The question here is simple: which biaxial strain in the (0001) plane gives GaInSb2 (R3m) a volume per atom of 31.628 Å³, to within 0.090 Å³? We answer it step by step with LDA calculations in CP2K. Runs are possible at -2, -1, 0, +1 and +2 %, and at no other settings in between or beyond these.

The first run, at 0 %, gives 30.773 Å³. With the value currently too low, we can use the fact that stretching a crystal usually gives it more volume. This points us to +1 %, which gives 31.205 Å³. The last two runs define a straight line, which crosses the target near +2.0 %. The closest setting on offer is +2 %. It gives 31.651 Å³. This is near enough to 31.628 Å³, so we stop after three runs.